Matching a target density of states near the Fermi level within crystals that contain sulfur

Which of 12 crystals that contain sulfur reaches a density of states near the Fermi level of 0.46 states/eV per atom, within 0.02 states/eV per atom? PW91 calculations in GPAW 26.7.0 test one candidate at a time. All crystal structures had been relaxed with another method, PBE, before these runs.

Already known for all candidates is the mean atomic mass:

| candidate | structure | mean atomic mass (u) |
|---|---|---|
| FeS | zinc blende | 44.0 |
| FeS | Pnma | 44.0 |
| Pt2Pb3SeS4 | Cm | 121.9 |
| Mn2TeS | R3m | 67.4 |
| In2SnTe2S2 | I-4m2 | 95.4 |
| MoGeCS | P-6m2 | 53.2 |
| TaVS5 | I4mm | 56.0 |
| KNiS2 | C2/c | 40.5 |
| MnMoCS | P-6m2 | 48.7 |
| Pd2Te2SeS | Pm | 96.5 |
| HgSnTeS | R3m | 119.7 |
| In4Se2SI | Cm | 97.0 |

Earlier results for crystals that contain sulfur show that a higher mean atomic mass mostly goes with a lower density of states near the Fermi level, which guides the choice.

1. The first candidate, MnMoCS, gives 0.84 states/eV per atom.
2. This is too high. The next candidate should have a higher mean atomic mass. HgSnTeS, at 119.7 u, gives 0.39 states/eV per atom.
3. Since the result falls short of the target, the next candidate is chosen with a lower mean atomic mass. This is In4Se2SI, with a mean atomic mass of 97.0 u, and its calculation yields 0.51 states/eV per atom.

Outcome: none. By the search rule and the results so far, the mean atomic mass should lie between 97.0 u and 119.7 u. No remaining candidate has a mean atomic mass in that interval. The nearest value came from In4Se2SI (0.51 states/eV per atom).